# Selection of a crystal with a target ionisation energy from films with (001) faces

Among 11 films with (001) faces, the one with an ionisation energy of 5.378 eV, within 0.100 eV, is sought. The ionisation energy is calculated with PBE in Quantum ESPRESSO for one candidate at a time.

Values of mean nearest-neighbour distance from earlier calculations are given for each candidate in the following table.

<table>
<tr><th>candidate</th><th>crystal structure</th><th>film</th><th>mean nearest-neighbour distance (Å)</th></tr>
<tr><td>TiO2(001)</td><td>rutile</td><td>4.5 Å</td><td>1.880</td></tr>
<tr><td>NaBiO2(001)</td><td>C2/c</td><td>4.8 Å</td><td>2.148</td></tr>
<tr><td>BaSrS2(001)</td><td>–</td><td>12 Å, Ba at the surface</td><td>3.028</td></tr>
<tr><td>ScNbO4(001)</td><td>I4_1/a</td><td>5.3 Å</td><td>1.915</td></tr>
<tr><td>Co2SbAsS2(001)</td><td>P2_1</td><td>17.2 Å</td><td>2.300</td></tr>
<tr><td>Ba2HfO4(001)</td><td>I4/mmm</td><td>20.4 Å</td><td>2.272</td></tr>
<tr><td>TaAlO4(001)</td><td>C2/m</td><td>6.2 Å</td><td>1.874</td></tr>
<tr><td>LuNbO4(001)</td><td>P2/c</td><td>7.8 Å</td><td>1.935</td></tr>
<tr><td>La4Y2O9(001)</td><td>C2/m</td><td>8.8 Å</td><td>2.300</td></tr>
<tr><td>TiWO4(001)</td><td>P2_1/c</td><td>5.0 Å</td><td>1.879</td></tr>
<tr><td>Sc2InN3(001)</td><td>Immm</td><td>9.7 Å</td><td>2.151</td></tr>
</table>

For films with (001) faces, it is known from earlier results that a larger mean nearest-neighbour distance is mostly accompanied by a lower ionisation energy. This trend is used to select the next candidate.

A first calculation is made for BaSrS2(001), yielding 3.815 eV. A smaller mean nearest-neighbour distance is sought in the next candidate because the last result lies below the target. This leads to Co2SbAsS2(001), with 2.300 Å, which gives 4.810 eV. A linear estimate from the last two results places the target near a mean nearest-neighbour distance of 1.884 Å. The closest remaining candidate is TiO2(001), at 1.880 Å, which yields 5.435 eV. This crystal is therefore accepted as the one looked for, and the search is concluded.